Aim of this experiment: find the share of Sc replaced by La that brings the entropy at 298 K of ScAs (rock salt) to 29.1 J/(K·mol of atoms) (tolerance 0.5 J/(K·mol of atoms)). Method: PBEsol, as implemented in VASP. The runs can only be carried out at the following settings: 0, 25, 50 and 100 %.

Run 1 is made at 100 %. Result: 38.8 J/(K·mol of atoms). Because the opening run was made at an extreme setting and already gave a value that is too high, the search can only move in one direction. We continue with 25 %, which yields 33.3 J/(K·mol of atoms). The last change helped but did not go far enough. Going on to 0 % gives 29.3 J/(K·mol of atoms). With this, the target of 29.1 J/(K·mol of atoms) is met within the tolerance, and the search stops.

All of the runs discussed so far are gathered below, in the order in which they were made.

```
share replaced (%)  entropy at 298 K (J/(K·mol of atoms))
100                                                  38.8
25                                                   33.3
0                                                    29.3
```